### Searching over the strain along [111] under uniaxial stress for a chosen volume per atom of TiN (rock salt)

Using PBE in Quantum ESPRESSO, I searched for the strain along [111] under uniaxial stress at which TiN (rock salt) has a volume per atom of 9.613 Å³, within 0.006 Å³. The available runs are at -0.8, 0, +0.8 and +1.6 %, and computing at any other setting was not possible.

At -0.8 %, the first calculation comes out at 9.540 Å³. The value so far is too low. Since stretching a crystal usually gives it more volume, the next setting to try is +0.8 %, which gave 9.617 Å³.

That is within tolerance of the target, so the search stops here. By interpolation between the runs, the setting for exactly 9.613 Å³ is near +0.717 %.